Here the share of P replaced by Sb is varied until the calculated lattice parameter a of Al5As2P3 (Imm2) lies within 0.0100 Å of 4.1302 Å. All runs use PET-MAD-S 1.6 in UPET 0.3.1. No runs can be made between the listed settings, which are 0, 33.3, 66.7, 83.3 and 100 %.

The search begins at 83.3 %, where the calculation gives 4.1690 Å. The value lies above the target. Since one run alone does not reveal the direction, a second run is made at 66.7 %, which gives 4.1249 Å. The result is within the tolerance, so the workflow accepts it and stops the search.